### Screening crystals of space group P4/mmm that contain fluorine by Debye temperature

The aim is to find, among 12 crystals of space group P4/mmm that contain fluorine, one with a Debye temperature of 413.4 K, give or take 10.0 K. Candidates are calculated one by one with SevenNet-l3i5 in SevenNet 0.13.0.

For every candidate, earlier calculations provide the mean nearest-neighbour distance, listed below.

<table>
<tr><th>candidate</th><th>mean nearest-neighbour distance (Å)</th></tr>
<tr><td>Al2GaF9</td><td>1.8335</td></tr>
<tr><td>NbSF2</td><td>2.1507</td></tr>
<tr><td>NbTeF2</td><td>2.2383</td></tr>
<tr><td>Cs2HgPbF6</td><td>2.5417</td></tr>
<tr><td>RbNb4O5F</td><td>2.2063</td></tr>
<tr><td>NbSe2F</td><td>2.3029</td></tr>
<tr><td>NbSeF2</td><td>2.1831</td></tr>
<tr><td>CdPbF4</td><td>2.4491</td></tr>
<tr><td>NaNb4O5F</td><td>2.1840</td></tr>
<tr><td>Sr2AsF</td><td>2.7206</td></tr>
<tr><td>Nb4TlO5F</td><td>2.2083</td></tr>
<tr><td>TaTeF2</td><td>2.2217</td></tr>
</table>

The choice is guided by a trend seen earlier for crystals of space group P4/mmm that contain fluorine: those with a larger mean nearest-neighbour distance tend to have a lower Debye temperature.

Candidate one is NbTeF2, and it gives 318.5 K. That is too low, so a crystal with a smaller mean nearest-neighbour distance is next: NbSF2, whose mean nearest-neighbour distance is 2.1507 Å. It gives 418.6 K. This crystal fits the target, and the search ends here.